For GeTe (R3m), I'm looking for the strain along [0001] under uniaxial stress that gives a density of 5.92 g/cm³ ± 0.01 g/cm³, using PET-MAD-S 1.6 in UPET 0.3.1. Calculations were possible at 0, +1.2, +2.4 and +3.6 %, and at no other settings.

At +3.6 % the result is 5.84 g/cm³.

The value so far is too low. Since stretching a crystal usually lowers its density, the next run goes to +1.2 %, which gives 5.92 g/cm³.

Close enough to the target of 5.92 g/cm³. Done after two runs.